## Finding a wanted minimum direct gap among films that contain germanium

Among 16 films that contain germanium, one is sought whose minimum direct gap equals 0.6 eV within 0.1 eV. Each candidate is calculated in turn with r2SCAN in the unnamed code. The following table summarizes the mean nearest-neighbour distance of the candidates, as obtained in earlier calculations.

```
candidate        crystal structure   film  mean nearest-neighbour distance (Å)
MgSc2GeO6(010)              P2_1/c  8.0 Å                                 1.91
SiGeO4(010)                 P2_1/c  4.4 Å                                 1.73
HgGeS(11-20)                  P3m1  8.9 Å                                 2.49
ZrGeTe(100)                 P4/nmm  7.7 Å                                 2.79
LiGe2N3(110)                Cmc2_1  9.6 Å                                 1.83
GeSn5C4(11-20)                 R3m  3.7 Å                                 2.11
CdGeN2(010)                 Pna2_1  3.4 Å                                 1.86
CdGeAs2(110)                 I-42d  4.2 Å                                 2.41
CaSiGe(11-20)                  R3m  3.9 Å                                 2.54
Si2GeC(11-20)                 P3m1  8.6 Å                                 2.05
ZnGeN2(11-20)                  R3m  9.7 Å                                 1.84
Al2Ga2GeO8(001)               C2/m  7.6 Å                                 1.81
CaMgGe(110)           half-Heusler  4.8 Å                                 2.78
Si3Ge4C(11-20)                 R3m  3.7 Å                                 2.16
HfNiGe(110)           half-Heusler  8.2 Å                                 2.44
GeN2(001)                     Pa-3  7.0 Å                                 1.62
```

Earlier results for films that contain germanium indicate that the mean nearest-neighbour distance and the minimum direct gap mostly move in opposite directions. Candidates with a larger mean nearest-neighbour distance are therefore expected to have a smaller minimum direct gap.

The calculation for GeSn5C4(11-20), the first candidate, gives 0.9 eV.

Because the last result is too high, the search moves to a crystal with a larger mean nearest-neighbour distance, namely Si3Ge4C(11-20) (2.16 Å). The result is 1.0 eV.

The calculation for Si3Ge4C(11-20) does not follow the expected trend and takes the result further from the target. This indicates that more than the mean nearest-neighbour distance is involved, and the search carries on. Since the result is above the target, a crystal with a larger mean nearest-neighbour distance is chosen next. This is CdGeAs2(110), whose mean nearest-neighbour distance is 2.41 Å, and its result is 1.2 eV.

With CdGeAs2(110), the result moves away from the target rather than toward it. The mean nearest-neighbour distance is evidently not all that counts, and further candidates are needed. Since the result is above the target, a crystal with a larger mean nearest-neighbour distance is chosen next. This is CaSiGe(11-20), whose mean nearest-neighbour distance is 2.54 Å, and its result is 0.6 eV.

This crystal meets the target of 0.6 eV within the tolerance, and the search ends after four runs.